The target is a volume per atom of 14.96 Å³, with a tolerance of 0.20 Å³, among 8 crystals that contain chromium. Each candidate is calculated separately with PBEsol+U in SIESTA. Here is the mean atomic mass for all candidates, which was known beforehand.

```
candidate,structure,mean atomic mass (u)
CrAgMoBiO8,I-4,49.4
CsRbKCrF6,F-43m,42.3
CrNiO4,Pnma,29.1
MgCrO4,Cmcm,23.4
Cs2KCrF6,Fm-3m,47.1
CrPbO4,Pnma,53.9
CrF3,R-3c,27.2
Cr2AgBiO8,I-4,45.7
```

Among crystals that contain chromium, a higher mean atomic mass has mostly gone with a larger volume per atom in earlier results, so the next candidate is chosen accordingly.

I started with CrNiO4 and got a volume per atom of 11.55 Å³. That is too low, so the next pick has a higher mean atomic mass: Cr2AgBiO8, with 45.7 u. It gives 12.41 Å³. To bring the value up, the next candidate has a higher mean atomic mass: CrPbO4 (53.9 u). The result is 15.04 Å³. That is within the tolerance, so this crystal is the one being looked for.